Search over biaxial strain in the (11-20) plane for a chosen volume per atom of ZnHgSeS (P3m1)

This section searches for the biaxial strain in the (11-20) plane at which ZnHgSeS (P3m1) has a volume per atom of 24.091 Å³, within 0.010 Å³. The runs use vdW-DF-C09 in SIESTA. The data set covers -1, -0.5, 0, +0.5 and +1 % and no intermediate settings.

The first run, at 0 %, gives 24.214 Å³.

So far the result is too high, and stretching a crystal usually gives it more volume. This points to -1 % as the next setting. It gives 24.091 Å³.

With the target of 24.091 Å³ met within the tolerance, the search ends.